# Solution: the pressure needed for a given elastic constant C44 of W (bcc)

We look for the pressure that brings the elastic constant C44 of W (bcc) to 162.12 GPa, allowing a deviation of 1.00 GPa. Each run uses PBEsol in VASP. Only the settings 0, 2, 4 and 8 GPa are available for the runs, so the answer has to be one of these.

The first run, at 2 GPa, gives 155.36 GPa. Too low so far. To learn which way the value moves, we make a second run at 8 GPa, which gives 165.01 GPa. The target is bracketed by the runs at 2 GPa and 8 GPa. We therefore calculate at 4 GPa, between these settings, and get 158.63 GPa. The closest result is the one for 8 GPa, at 165.01 GPa, but it is still outside the tolerance. The target of 162.12 GPa lies between the results for the neighbouring settings 4 GPa and 8 GPa, and a straight line between those two results reaches it at about 6.2 GPa.